Let us ask at what strain along [100] under uniaxial stress the minimum direct gap of AlGa2N3 (Cm) equals 2.31 eV, allowing a tolerance of 0.01 eV. The answer comes from calculations with PBEsol, made in Quantum ESPRESSO 7.5. Only a discrete set of settings can be examined here, namely -1.5, 0, +1.5 and +3 %.

We begin at 0 % and obtain 2.54 eV.

That lies above the target, but from one point we cannot yet tell the direction. A second run at +1.5 % gives 2.42 eV.

A straight line through the last two points meets the target at about +2.9 %. The nearest available setting, +3 %, yields 2.31 eV.

That is within the tolerance, and the search stops here.

Taken together, the runs just described form the sequence shown in the table below.

```
strain (%)	minimum direct gap (eV)
0	2.54
1.5	2.42
3	2.31
```